The density of NiO (rock salt) is to be brought to 6.81 g/cm³, within 0.01 g/cm³, by choice of the biaxial strain in the (110) plane. Runs at several settings are calculated with PBE in VASP 6.6.1. Only the settings -3, -2, -1 and 0 % can be used for the runs.

The search is started at 0 %, where 6.63 g/cm³ results. Because stretching a crystal usually lowers its density, a value that is too low indicates on which side the next setting should lie. The setting −2 % was taken and yielded 6.75 g/cm³. About −3.0 % is obtained as a linear estimate from the last two runs. −3 % is the nearest setting available, and 6.81 g/cm³ is found there. The result lies close enough to the target, and no further runs are needed. In total, three runs were made.